We look for the biaxial strain in the (001) plane that gives GeO2 (rutile) a minimum direct gap of 1.01 eV, within 0.01 eV. Each run is an LDA (VWN) calculation in FLEUR. The atom positions and cell shapes come from an earlier relaxation with PBE. Runs were possible at a fixed set of settings only. These were 0, +0.5, +1 and +1.5 %.

We start at 0 %. The result is 1.10 eV. A value that is too high at an end of the range leaves just one direction to go. So the search moves to +0.5 %. This run gives 1.07 eV. A straight line through the last two runs hits the target at about +1.50 %. The nearest available setting is +1.5 %. It gives 1.01 eV. This is close enough to the target of 1.01 eV. The search stops after three runs.